## Finding the biaxial strain in the (001) plane that gives AlNi (CsCl type) a target in-plane stress

This page tracks a search for the biaxial strain in the (001) plane that brings the in-plane stress of AlNi (CsCl type) to -1.42 GPa within 0.20 GPa, with each run done in LAMMPS 22 Jul 2025 at the EAM level. The settings open to us are -1.5, -0.75, +0.75 and +1.5 %, and no runs are possible in between.

At -1.5 %, the first calculation yields -1.75 GPa.

Our current value is too low. Physics points the way here: more stretching needs more tensile stress. Following that, we moved to +0.75 % and obtained 0.93 GPa.

Because the runs at -1.5 % and +0.75 % lie on either side of the target, we run at -0.75 % next and obtain -0.87 GPa.

Between the neighbouring settings -1.5 % and -0.75 % the result passes the target of -1.42 GPa, yet neither of them lands within the tolerance. The closest we can get is -1.5 %, which gives -1.75 GPa. A linear estimate between the two places the target at about -1.22 %.